## Biaxial strain in the (001) plane and the volume per atom of Ga2In2AsP3 (Pm)

Target: a volume per atom of 23.103 Å³ (within 0.040 Å³) for Ga2In2AsP3 (Pm). The biaxial strain in the (001) plane is varied and each setting is calculated with r2SCAN+rVV10 in VASP. Calculations are available only at -0.75, 0, +0.75 and +1.5 %.

At 0 %, the starting point, the result is 23.362 Å³. The last result is too high. As stretching a crystal usually gives it more volume, the next candidate is −0.75 %, whose run gives 23.108 Å³. This is within the tolerance of the target, and the search ends after two runs.